Determination of the biaxial strain in the (0001) plane that yields a prescribed in-plane stress in SnSeS (P3m1)

The aim is an in-plane stress of 0.60 GPa for SnSeS (P3m1), with a tolerance of 0.10 GPa. The required biaxial strain in the (0001) plane is located by a series of PBE+D3(BJ) calculations in VASP 6.6.1. The settings considered here are restricted to -1, -0.5, +0.5 and +1 %.

A first calculation at +1 % gives 1.23 GPa. It is known that more stretching needs more tensile stress. With the current value too high, the calculation was therefore repeated at +0.5 %, which yielded 0.63 GPa. This lies within the tolerance, and the search was concluded after two runs.